Here the question is at what biaxial strain in the (11-20) plane the density of YScIn2N4 (P3m1) comes to 5.45 g/cm³ within 0.02 g/cm³, and it is answered by MACE-MPA-0+D3(BJ) calculations run in MACE. Only the settings -3, -1.5, 0, +1.5 and +3 % were accessible in the calculations.

The first run, at −3 %, gives 5.68 g/cm³. So far the result is too high, and stretching a crystal usually lowers its density. The search therefore moves to −1.5 %, where the value is 5.61 g/cm³. Joining the last two runs by a straight line gives an estimate of about +1.9 %, and the closest setting that can be used, +1.5 %, gives 5.45 g/cm³. Since this is within the tolerance, no further runs are needed, and the search is complete after three runs.